**The volume per atom of crystals that contain platinum and the search for a match**

This search runs through 11 crystals that contain platinum, one calculation at a time, until one has a volume per atom of 13.69 Å³, within 0.20 Å³. All calculations use PBEsol in VASP 6.6.1. The mean atomic mass needs no new calculation, since it is known for every candidate. Here it is.

| candidate | mean atomic mass (u) |
|---|---|
| Pt4Te2Se3S3 (Pm) | 114.05 |
| CoPt7 (Fm-3m) | 178.06 |
| Al6CoPtIr4 (P4/mmm) | 98.73 |
| Co2Pd5Pt (Pm) | 105.63 |
| GdMg2Pt9 (R-3m) | 163.47 |
| NiPtSi2 (Pmn2_1) | 77.49 |
| YPt2Sn (Heusler) | 149.44 |
| Nb2NiPtSi2 (P2_1/m) | 82.63 |
| TaPtSi (Pnma) | 134.71 |
| Na2PtGeO4 (P-3m1) | 47.21 |
| Zn4CdAu2Pt (R-3m) | 120.37 |

Previous results for crystals that contain platinum point to a pattern. Those with a higher mean atomic mass tend to have a larger volume per atom, and this pattern steers the search. The first candidate is Al6CoPtIr4, whose volume per atom comes out at 13.23 Å³. Since the value falls short, the search moves to Co2Pd5Pt, whose mean atomic mass of 105.63 u is higher. It gives 13.73 Å³. This is close enough to the target of 13.69 Å³, so this crystal is the one the search was looking for, found after two runs.